## Which pressure brings Sr2AlSbO6 (Fm-3m) to the set change in volume per atom

The question is at which pressure the change in volume per atom of Sr2AlSbO6 (Fm-3m) comes to -3.107 %, within 0.300 %. It is settled by PBE calculations run in VASP. Possible settings: 5, 10, 15 and 20 GPa only.

The first run, at 20 GPa, gives -9.641 %. Since the first run was at the end of the range and already came out too low, the search can move in one direction only. 15 GPa gives -7.675 %. Following a straight line through the last two runs, about 3.4 GPa should hit the target. At 5 GPa, the nearest setting available, the result is -2.940 %. That meets the target of -3.107 %: 5 GPa gives -2.940 %.